Suppose we need the strain normal to the plane of Cd3Te2Se (Imm2) to be -1.336 %, to within 0.100 %. At which biaxial strain in the (010) plane does that happen? Calculations with r2SCAN in VASP 6.6.1 can tell us. Keep in mind that runs can only be done at the following settings: -1.5, -0.75, +0.75 and +1.5 %.

At +0.75 %, the first run comes out at -0.696 %. So far the value is too high. Since a crystal that is stretched in a plane usually gets thinner across it, the next setting should lie on the side this points to, so we try +1.5 %. It gives -1.357 %. That is within the tolerance of the target, so the search is finished.